Among 12 crystals of space group P3m1, the aim is one with a density of 11.103 g/cm³, within 0.300 g/cm³. Candidates are calculated one after another with PBE in SIESTA. The candidates and their known mean atomic masses are as follows.

\begin{tabular}{lr}
\hline
candidate & mean atomic mass (u) \\
\hline
Al2GaAs2P & 50.75 \\
CdAg2Au & 131.28 \\
CuAgSnBi & 124.78 \\
Ga4Sb3As & 89.89 \\
Cu2PtRh & 106.27 \\
ZnSnO2 & 54.02 \\
HfMo2CN2 & 68.40 \\
ZnCd3Se4 & 89.81 \\
Ag2AuSb & 133.62 \\
AlCuO2 & 30.63 \\
Zn2SeS & 60.45 \\
HfMoC & 95.48 \\
\hline
\end{tabular}

In earlier results for crystals of space group P3m1, the density was mostly higher where the mean atomic mass was higher. I took this as the guide for the search.

1. First candidate: Al2GaAs2P, giving 3.667 g/cm³.
2. Since the value is too low, the next choice is CuAgSnBi, whose mean atomic mass is higher at 124.78 u. The result is 8.826 g/cm³.
3. Below the target. Ag2AuSb has a higher mean atomic mass, 133.62 u, and gives 10.958 g/cm³.

This is the crystal in question. The search is finished after three runs.